Matching a wanted density within crystals of three elements

Question: which of 13 crystals of three elements has a density of 4.729 g/cm³, within 0.100 g/cm³? The density is calculated one candidate at a time with r2SCAN in GPAW 26.7.0. The table lists the mean atomic mass, known beforehand, for each candidate.

```
candidate  structure  mean atomic mass (u)
Cu3PS4         I-42m                    44
InBSb2         P-4m2                    92
CaCuAs      P6_3/mmc                    60
Zr3HfO8        P-4m2                    48
Pb4SeS3         Pmmm                   125
Ta5NbN3           Cm                   116
Al4Te3S        Pm-3m                    65
NaCuSe        P4/nmm                    55
SrZrO2           R3m                    53
TiGeO4          Cmmm                    31
Si3Ge4C         P3m1                    48
AlGaTe2       I4/mcm                    88
MgCuP           Pnma                    40
```

Earlier results for crystals of three elements show that those with a higher mean atomic mass mostly have a higher density. This guides the choice of the next candidate.

First candidate: Pb4SeS3, density 7.643 g/cm³.

Too high, so a crystal with a lower mean atomic mass is next: InBSb2 (mean atomic mass 92 u). It gives 5.966 g/cm³.

Linear estimate: target near mean atomic mass 68 u. Al4Te3S, at 65 u, is closest among those left and gives 4.680 g/cm³.

The result is close enough to 4.729 g/cm³, and the search ends with this crystal.